# Screening crystals that contain tantalum for a target density

This search aims to find which of 10 crystals that contain tantalum reaches a density of 8.2 g/cm³, to within 0.3 g/cm³. The calculations use r2SCAN in the unnamed code, one crystal after another. For every candidate, the mean atomic mass is known in advance and given in the following table.

| candidate | structure | mean atomic mass (u) |
|---|---|---|
| Ta3WMo2 | P4/mmm | 153.1 |
| TaMo3 | Fm-3m | 117.2 |
| TiTa3C4 | Pmmm | 79.8 |
| Ta4W | I4/m | 181.5 |
| TaMoSi | P-62m | 101.7 |
| TaVSi2As2 | P4mm | 73.0 |
| LuTa3O9 | Pnma | 66.3 |
| Ta2FeRuPb4O12 | I4/mmm | 77.0 |
| Ti2TaCo3 | Cm | 75.6 |
| CaLaTa2O6 | Fm-3m | 63.7 |

Earlier results for crystals that contain tantalum offer a useful guide: among them, a higher mean atomic mass mostly goes with a higher density. That pattern shapes the choice of which candidate to try.

To start with, TaMo3 is calculated and gives 12.1 g/cm³. That is too high, so the next candidate should have a lower mean atomic mass: CaLaTa2O6, with 63.7 u. It gives 8.1 g/cm³. That falls inside the tolerance, so this is the crystal the search set out to find.